## Finding the pressure that gives AlNi3 (Fm-3m) the mean nearest-neighbour distance I want

The question is at which pressure the mean nearest-neighbour distance of AlNi3 (Fm-3m) reaches 2.4187 Å, within 0.0020 Å, and WC calculations in SIESTA are used to find it. Keep in mind that the available settings are limited to 0, 3, 6 and 12 GPa.

A first calculation at 0 GPa comes out at 2.4305 Å.

Because pressure usually brings the atoms closer together, a result that is too high points toward 3 GPa. Running that setting gives 2.4196 Å.

This is close enough to the target of 2.4187 Å, and the search ends after two runs.